**Adjusting the volume per atom of SiGe3 (P-4m2) by biaxial strain in the (001) plane**

We want to find the biaxial strain in the (001) plane at which the volume per atom of SiGe3 (P-4m2) comes to 23.201 Å³, to within 0.080 Å³, and use vdW-DF-cx calculations in VASP for this purpose. We cannot choose the setting freely, because runs are possible only at -3, -1.5, 0, +1.5 and +3 %.

A first calculation at 0 % yields 22.609 Å³. As stretching a crystal usually gives it more volume, and the present value is too low, the search moves towards +3 %. With this setting we obtain 23.409 Å³. The target thus lies between the results at 0 % and +3 %, so the next run is at +1.5 %, between the two. It gives 23.016 Å³. No setting meets the tolerance. The target of 23.201 Å³ falls between the results for the neighbouring settings +1.5 % and +3 %, and there is no setting between these two to try. Of the two, +1.5 % comes closer, giving 23.016 Å³. Interpolating linearly, we would expect the target near +2.2 %.